This search addresses the biaxial strain in the (11-20) plane at which AlGaIn2O6 (P-6m2) attains a band gap of 1.18 eV (tolerance 0.02 eV), using SIESTA at the vdW-DF-C09 level. The crystal structures had been relaxed beforehand with PBE. Runs could be performed at -1.5, 0, +1.5 and +3 % only.

A value of 1.47 eV results from the initial calculation at 0 %. This exceeds the target, and with only one run available the direction of change is unknown. A run at +3 % gives 1.18 eV. The target of 1.18 eV is thus met within the tolerance, and no further runs were required.